**Locating the biaxial strain in its plane at which WMoTe4 (single layer) attains a given film height**

At which biaxial strain in its plane does the film height of WMoTe4 (single layer) come to 3.58 Å, to within 0.01 Å? This question is addressed through PBEsol calculations carried out in GPAW 26.7.0. Only the settings -2, -1, 0, +1 and +2 % are open to calculation in the present work.

The initial run was made at 0 % and produced 3.61 Å.
To determine the direction of change, given that the value is too high, a second run was made at −2 %. It produced 3.67 Å.
A straight line through the last two runs reaches the target at about +1.0 %. The nearest available setting is +1 %, which gave 3.58 Å.
This value agrees with the target of 3.58 Å within the tolerance, and the search ends here.